We searched for the pressure that brings the maximum zone-centre phonon frequency without LO shift of InP (zinc blende) to 317.70 cm⁻¹ within 2.00 cm⁻¹, using PET-OMAD-S in UPET. The calculations are limited to 0, 2, 4 and 6 GPa.

The run at 2 GPa comes first and gives 307.16 cm⁻¹.
Since the value is too low and one run leaves the direction open, we test 0 GPa and get 294.99 cm⁻¹.
From a straight line through the last two runs, the estimate is 3.7 GPa. The run at 4 GPa, nearest to it, gives 317.90 cm⁻¹.
This lies close enough to the target of 317.70 cm⁻¹, and the search is complete after three runs.